Calculations with PET-OMAD-S in UPET are used to identify which of 11 crystals of space group P4mm reaches a maximum zone-centre phonon frequency without LO shift of 358.0 cm⁻¹, within 10.0 cm⁻¹. The candidates are treated one at a time. The candidates are listed below together with their mean atomic mass, which is known beforehand.

\begin{tabular}{lr}
\hline
candidate & mean atomic mass (u) \\
\hline
TiCuPtW & 122.6 \\
BaMg2AsP & 58.4 \\
TiAlPt2 & 116.3 \\
Ti2CuAu & 89.1 \\
RbTi2PC & 44.8 \\
Li2Cu2TeSe & 57.9 \\
WMoS6 & 59.0 \\
TaV2MoGe2 & 87.3 \\
NaTi2PC & 32.3 \\
Hf2Si2PCl & 79.9 \\
CuRuMo2 & 89.1 \\
\hline
\end{tabular}

The choice of candidates is guided by a trend seen in earlier results for crystals of space group P4mm, in which a higher mean atomic mass is mostly accompanied by a lower maximum zone-centre phonon frequency without LO shift. For TaV2MoGe2, the first crystal examined, the result is 323.4 cm⁻¹. With the value below the target, WMoS6 is chosen for its lower mean atomic mass of 59.0 u. Its result is 529.4 cm⁻¹. Linear estimation gives a mean atomic mass of about 82.5 u for the target. Among the candidates left, Hf2Si2PCl lies nearest at 79.9 u, and its result is 361.9 cm⁻¹. This crystal fulfils the requirement, and no further candidates need to be examined.